The aim is to find, among 12 crystals of space group P2, one with a transverse speed of sound of 1.09 km/s to within 0.10 km/s. Candidates are calculated one after another using PET-OMAD-S in UPET 0.3.1. The mean atomic mass is already known for every candidate and is listed below.

```
candidate    mean atomic mass (u)
In7Cu2Ag2Au                 112.0
ZnCdW2O8                     56.1
Sc6AlInN8                    32.7
Hf3WSi5Ge3                   89.8
Ti3WSi5Ge3                   57.1
HfTiWSi6                     64.3
ZrTiWSi6                     54.6
CdHgW2O8                     67.4
YScTa2O8                     52.0
AgAu2PdSn16                 125.4
ZrTaWSi6                     69.4
Zr3WSi5Ge3                   68.0
```

Guided by earlier results for crystals of space group P2, in which a higher mean atomic mass mostly came with a lower transverse speed of sound, the search picks its candidates accordingly.

First in line is Zr3WSi5Ge3. Its calculated transverse speed of sound is 3.65 km/s. Too high a result leads to AgAu2PdSn16, a candidate with a higher mean atomic mass (125.4 u). The calculation gives 1.12 km/s. That crystal meets the target of 1.09 km/s, and the search stops here.